The aim was to find the biaxial strain in the (0001) plane that brings the band gap of Sn2SeS3 (P3m1) to 0.377 eV, within 0.020 eV. The calculations used PBE+D3(BJ) in VASP. The accessible settings are restricted to -3.6, -2.4, -1.2 and 0 %.

A first calculation at 0 % yielded 0.607 eV. Starting at the limit of the range, the first run gave too high a value. The remaining settings all lie on one side of it. Of these, -1.2 % comes next. Its run gives 0.501 eV. From the last two runs, a linear estimate puts the target at about -2.6 %. The run at the nearest setting, -2.4 %, yielded 0.391 eV. This meets the tolerance. In total, the search required three runs.

The runs described in this section are listed below in the order of execution.

\begin{tabular}{lr}
\hline
strain (\%) & band gap (eV) \\
\hline
0 & 0.607 \\
-1.2 & 0.501 \\
-2.4 & 0.391 \\
\hline
\end{tabular}